Which of 12 crystals that contain barium has a transverse speed of sound of 1.97 km/s, within 0.08 km/s? This is found by calculations with SevenNet-0 in SevenNet, one candidate at a time. For each candidate, volume per atom has already been calculated. The results are given in the table.

\begin{tabular}{lrr}
\hline
candidate & structure & volume per atom (Å³) \\
\hline
Ba2TiTaO6 & Fm-3m & 13.717 \\
Ba2NbO4 & I4/mmm & 16.773 \\
Ba2CoCuO6 & P-3m1 & 13.990 \\
Ba2SrZr3O9 & Pmm2 & 15.224 \\
Ba3Ti2TaO9 & P-3m1 & 13.571 \\
BaSr2Ti3O9 & P-3m1 & 12.561 \\
Ba2CeRuO6 & Fm-3m & 15.427 \\
Ba3HfTi2O9 & P-3m1 & 13.670 \\
BaPbF6 & R-3m & 16.672 \\
Ba2Hf2SO5 & I4/mmm & 16.443 \\
BaPbS2 & R-3m & 30.343 \\
BaCaSn2O6 & Amm2 & 14.091 \\
\hline
\end{tabular}

Earlier results are available for crystals that contain barium. They show that those with a larger volume per atom mostly have a lower transverse speed of sound, and the candidates are chosen accordingly.

First, Ba2TiTaO6 is calculated. The result is 3.31 km/s. This is too high. So a crystal with a larger volume per atom is taken next: Ba2NbO4, with 16.773 Å³. It gives 2.55 km/s. The result is too high. A larger volume per atom is therefore sought. BaPbS2 is chosen (30.343 Å³), and it gives 1.96 km/s. This crystal meets the requirement. The search is finished after three runs.